# Screening films with (001) faces by ionisation energy

The question: which of 9 films with (001) faces has an ionisation energy of 7.0 eV, within 0.1 eV? We calculate the ionisation energy with PBE+D3(BJ) in VASP 6.6.1, one candidate at a time. The geometries come from an earlier relaxation with PBEsol. For reference, these are the band gaps of the candidates from earlier calculations.

| candidate | crystal structure | film | band gap (eV) |
|---|---|---|---|
| SrMgO2(001) | Pnma | 10.8 Å | 2.9 |
| SiO2(001) | P4_32_12 | 8.8 Å | 3.6 |
| ZnO(001) | rock salt | 8.5 Å | 0.8 |
| Ba2PbO4(001) | I4/mmm | 13.3 Å | 1.6 |
| BeO(001) | P4_2/mnm | 12.1 Å | 5.5 |
| Na3PS4(001) | I-43m | 17.3 Å | 2.4 |
| SnO2(001) | rutile | 4.8 Å | 0.5 |
| KClO4(001) | Pnma | 10.9 Å | 5.6 |
| Ca3AsN(001) | Pnma | 13.3 Å | 0.5 |

The choice is guided by earlier results for films with (001) faces, in which those with a larger band gap mostly have a higher ionisation energy.

Starting with Ca3AsN(001), we get 2.0 eV. The value is too low. Going to a larger band gap, the next candidate is KClO4(001) at 5.6 eV, giving 7.4 eV. A straight line through the last two results puts the target at a band gap of about 5.2 eV. Of those left, BeO(001) comes nearest (5.5 eV), and it gives 7.0 eV. So this is the crystal we wanted, and the search ends here.